## Memo: pressure needed to reach a target density for Pt2SiGe (Pm)

The task is to locate the pressure at which Pt2SiGe (Pm) reaches a density of 13.06 g/cm³, with a tolerance of 0.02 g/cm³. Calculations were done with PET-MAD-S 1.6 in UPET 0.3.1. Runs are available only at 0, 2, 4 and 6 GPa.

A first calculation at 6 GPa returns 13.38 g/cm³. So far the value is too high, and pressure raises the density. On that basis 4 GPa is next. Outcome: 13.22 g/cm³. On a linear estimate the target lies at about 2.0 GPa. Running at the nearest available setting, 2 GPa, yields 13.06 g/cm³. The result meets the target (13.06 g/cm³) within tolerance. Search complete.